# A crystal with the target effective electron mass among crystals of space group Pa-3

I looked for a crystal among 14 crystals of space group Pa-3 whose effective electron mass is 0.686 mₑ, allowing 0.020 mₑ either way, using PBEsol in VASP on one candidate at a time. I list the minimum direct gap of each candidate here, as known from earlier calculations.

```json
[
  {"candidate": "AlP", "minimum direct gap (eV)": 1.05},
  {"candidate": "AlAs", "minimum direct gap (eV)": 0.34},
  {"candidate": "MgTe2", "minimum direct gap (eV)": 1.01},
  {"candidate": "MgSe2", "minimum direct gap (eV)": 1.75},
  {"candidate": "CdTe2", "minimum direct gap (eV)": 0.47},
  {"candidate": "MgS2", "minimum direct gap (eV)": 2.51},
  {"candidate": "FeS2", "minimum direct gap (eV)": 0.36},
  {"candidate": "AlN", "minimum direct gap (eV)": 2.20},
  {"candidate": "AlHO2", "minimum direct gap (eV)": 5.43},
  {"candidate": "ZnN2O6", "minimum direct gap (eV)": 3.42},
  {"candidate": "CdSe2", "minimum direct gap (eV)": 0.75},
  {"candidate": "InHO2", "minimum direct gap (eV)": 1.70},
  {"candidate": "MgF2", "minimum direct gap (eV)": 6.85},
  {"candidate": "RuS2", "minimum direct gap (eV)": 0.76}
]
```

I rely on a trend seen in earlier results for crystals of space group Pa-3: those with a larger minimum direct gap mostly have a larger effective electron mass.

The first candidate is MgTe2, and its effective electron mass comes out as 0.408 mₑ. To bring the value up I go to a larger minimum direct gap: InHO2 at 1.70 eV gives 0.198 mₑ. The result for InHO2 moved away from the target, against the rule of thumb, so the minimum direct gap is not all that counts. I continue the search. To bring the value up I go to a larger minimum direct gap: AlN at 2.20 eV gives 0.238 mₑ. The value falls short, so the next candidate is ZnN2O6, with the larger minimum direct gap of 3.42 eV. I get 7.488 mₑ. Going by a straight line through the last two results, the target lies near a minimum direct gap of 2.28 eV. The closest remaining candidate is MgS2, at 2.51 eV, which gives 0.700 mₑ. I stopped here, since this crystal fits the target of 0.686 mₑ.